At which pressure does the volume per atom of Ga3InO6 (Cm) come to 10.647 Å³, within 0.040 Å³? The search answers this with PBEsol calculations in VASP 6.6.1. Calculations are available only at 0, 1.5, 3 and 4.5 GPa.

At 0 GPa, the first run gives 11.651 Å³. A result that is too high calls for a change of setting. The change is chosen because pressure lowers the volume per atom. 1.5 GPa is taken next. It yields 10.896 Å³. The change was in the right direction but too small. So the search moves on to 3 GPa. The value there is 10.764 Å³. The last two runs define a straight line. It meets the target at about 4.3 GPa. The next run is at 4.5 GPa, the nearest available setting, and gives 10.656 Å³. This value is close enough to the target. The search is complete.